Here the search runs over 11 films with (100) faces, seeking a minimum direct gap of 2.4 eV within 0.1 eV. We compute one candidate at a time, with HSE06 in the unnamed code. The following table collects the mean nearest-neighbour distance of the candidates, as found in earlier calculations.

```json
[
  {"candidate": "Mg2AlAgS4(100)", "crystal structure": "I-42m", "film": "11.3 Å", "mean nearest-neighbour distance (Å)": 2.3041},
  {"candidate": "CdSn4Se5(100)", "crystal structure": "I4/m", "film": "9.3 Å", "mean nearest-neighbour distance (Å)": 2.7327},
  {"candidate": "MgAg2GeTe4(100)", "crystal structure": "I-42m", "film": "12.7 Å", "mean nearest-neighbour distance (Å)": 2.6386},
  {"candidate": "ZnCd4Te4Se(100)", "crystal structure": "I-4m2", "film": "4.5 Å", "mean nearest-neighbour distance (Å)": 2.6610},
  {"candidate": "GaAg2BS4(100)", "crystal structure": "I-4", "film": "8.2 Å", "mean nearest-neighbour distance (Å)": 2.0940},
  {"candidate": "Mg2CdSeS2(100)", "crystal structure": "Cmc2_1", "film": "6.2 Å", "mean nearest-neighbour distance (Å)": 2.4198},
  {"candidate": "Ag2GeTeS2(100)", "crystal structure": "Imm2", "film": "4.1 Å", "mean nearest-neighbour distance (Å)": 2.3155},
  {"candidate": "SrS3(100)", "crystal structure": "Aea2", "film": "16.9 Å", "mean nearest-neighbour distance (Å)": 2.2975},
  {"candidate": "CdHgS2(100)", "crystal structure": "Pna2_1", "film": "10.8 Å", "mean nearest-neighbour distance (Å)": 2.4827},
  {"candidate": "Mg2SbN3(100)", "crystal structure": "Cmc2_1", "film": "10.3 Å", "mean nearest-neighbour distance (Å)": 1.9848},
  {"candidate": "Zn4CdTeSe4(100)", "crystal structure": "Imm2", "film": "8.2 Å", "mean nearest-neighbour distance (Å)": 2.4607}
]
```

Among films with (100) faces, a larger mean nearest-neighbour distance has mostly gone together with a smaller minimum direct gap in earlier results, and we use this to choose. We start with CdHgS2(100), whose minimum direct gap comes out as 1.8 eV. That is too low, so next we take a crystal with a smaller mean nearest-neighbour distance: Mg2AlAgS4(100), whose mean nearest-neighbour distance is 2.3041 Å. It gives 2.7 eV. From a straight line through the last two results, the target should lie at a mean nearest-neighbour distance of about 2.3636 Å. Among the remaining crystals, Ag2GeTeS2(100) is closest with 2.3155 Å. Its result is 2.4 eV. Since the result lies within the tolerance, this is the crystal sought and no further candidates need checking.